Finding one of the crystals of space group P-43m that contain antimony with the wanted Young's modulus

We set out to find which of 9 crystals of space group P-43m that contain antimony has a Young's modulus of 188.66 GPa, within 5.00 GPa, calculating the Young's modulus with PBE in VASP 6.6.1 for one candidate at a time. For each of the candidates, the formation energy is available from previous calculations, as shown below.

| candidate | formation energy (eV/atom) |
|---|---|
| Ti4Co4Sb3As | −0.6819 |
| Al4Sb3P | −0.2315 |
| Al3GaSb4 | −0.1626 |
| Al4Sb3As | −0.2245 |
| Zr4Co4BiSb3 | −0.6794 |
| In4SbAs3 | −0.1961 |
| Zr4Co4Bi3Sb | −0.5160 |
| Al4SbAs3 | −0.3796 |
| In4SbP3 | −0.1632 |

For crystals of space group P-43m that contain antimony, previous results indicate that the Young's modulus tends to be lower where the formation energy is higher, and the choice of the next candidate followed this trend. For Al4Sb3P, the first candidate, the Young's modulus turned out to be 81.08 GPa. As that fell short of the target, Zr4Co4BiSb3 followed, a crystal with a lower formation energy (−0.6794 eV/atom), and it gave 187.14 GPa. With this result the sought crystal had been found, and no further candidates were examined.